**The elastic constant C13 of crystals that contain hafnium: a screening study**

The task is to find, among 12 crystals that contain hafnium, a crystal with an elastic constant C13 of 154 GPa, within 4 GPa. Candidates are calculated one at a time with r2SCAN in VASP. Earlier calculations give the following values of mean nearest-neighbour distance for the candidates.

| candidate | mean nearest-neighbour distance (Å) |
|---|---|
| ZrHfSiGeO8 (I-4m2) | 1.76 |
| Hf2Co (I4/mcm) | 2.67 |
| KHfPBr2 (P-6m2) | 2.73 |
| HfCrN2 (P4/mmm) | 2.19 |
| Hf2TeN2 (P-3m1) | 2.33 |
| HfSe (NiAs type) | 2.72 |
| HfTiN2 (P4/mmm) | 2.20 |
| HfH2 (I4/mmm) | 2.04 |
| Hf3AlC2 (P6_3/mmc) | 2.38 |
| HfSF2 (P4/mmm) | 2.14 |
| HfN (rock salt) | 2.26 |
| HfBeAg2S4 (I-42m) | 2.28 |

In earlier results for crystals that contain hafnium, the elastic constant C13 is mostly lower when the mean nearest-neighbour distance is larger. This relation is used to select the next candidate.

First, Hf2TeN2 is calculated. Its elastic constant C13 is 85 GPa. Since the value falls short of the target, a crystal with a smaller mean nearest-neighbour distance is chosen next. This is HfH2, at 2.04 Å, which gives 125 GPa. Linear estimation from the last two results places the target near a mean nearest-neighbour distance of 1.83 Å. The closest remaining candidate is ZrHfSiGeO8, at 1.76 Å, which gives 151 GPa. This matches the target within the tolerance, so this crystal is the one sought.